# A search among crystals of space group C2/m for a given formation energy

This page tracks a search through 11 crystals of space group C2/m for a formation energy of -0.3848 eV/atom within 0.0900 eV/atom, with each candidate calculated separately in SevenNet at the SevenNet-l3i5 level. The table below collects the mean nearest-neighbour distance for every candidate, taken from earlier calculations.

```
candidate	mean nearest-neighbour distance (Å)
NiPdTe4	2.6126
Ta2NbC3	2.2355
Ti4NbN5	2.1207
LuScTi2O7	1.8978
HfTiSn2O8	2.0254
HfSi3O8	1.8209
Sn7Se5S2	2.9618
Sc2Al2InN5	2.1002
EuGaO3	1.9966
HfTiNb2C4	2.2217
Ba2PbBiO6	2.3188
```

For crystals of space group C2/m, earlier results suggest that the mean nearest-neighbour distance and the formation energy mostly rise together, so those with a larger mean nearest-neighbour distance tend to have a higher formation energy. This guides the choice.

1. For HfSi3O8, the first candidate, the calculation yields -2.7174 eV/atom.
2. Below target. The next choice is NiPdTe4, with a larger mean nearest-neighbour distance of 2.6126 Å. Its result is -0.2978 eV/atom.

This crystal therefore fulfils the search, which ends after two runs.